# Searching crystals that contain lithium for a given mean nearest-neighbour distance

Which of these 12 crystals that contain lithium has a mean nearest-neighbour distance of 2.53 Å, within 0.04 Å? We calculate the mean nearest-neighbour distance one candidate at a time with PET-OMat-S in UPET. For all candidates the mean atomic mass is known in advance:

```
candidate	structure	mean atomic mass (u)
Li2TaNbO6	R-3	38
Li2FeO4	Cmcm	19
Li2GePbS4	P-42_1m	53
Li4SeS	P4/mmm	23
Li2ScVRh4	R-3m	65
LiAg	P4/mmm	57
LiCrS2	P-3m1	31
Li2PdP2O7	Imma	25
Li2Ag	P6/mmm	41
Li2InPb	Heusler	84
LiGe	Immm	40
LiAg2PS4	I-42m	48
```

For crystals that contain lithium, earlier results point to a pattern: when the mean atomic mass is higher, the mean nearest-neighbour distance is mostly larger as well. We choose candidates with that in mind.

Starting with Li2TaNbO6, we get 2.00 Å. That is too low, so the next pick has a higher mean atomic mass: Li2ScVRh4, at 65 u. It gives 2.54 Å. The search stops with this crystal, since it is the one we were looking for.